The question is at which pressure the band gap of AlIn2Cu3O6 (C2/m) reaches 0.830 eV, within 0.010 eV, and PBE calculations in Quantum ESPRESSO are used to find it. Keep in mind that the available settings are limited to 0, 3, 6 and 12 GPa.

Starting at 0 GPa, the calculation yields 0.529 eV. The first run used the setting at the very end of the range, and its result was too low, so the search continued with the settings on the only side left, beginning with 3 GPa. It gave 0.616 eV. From a straight line through the last two runs, the target should be met at around 10.4 GPa. The closest setting is 12 GPa, and it gives 0.823 eV. This is close enough to the target of 0.830 eV, and the search ends after three runs.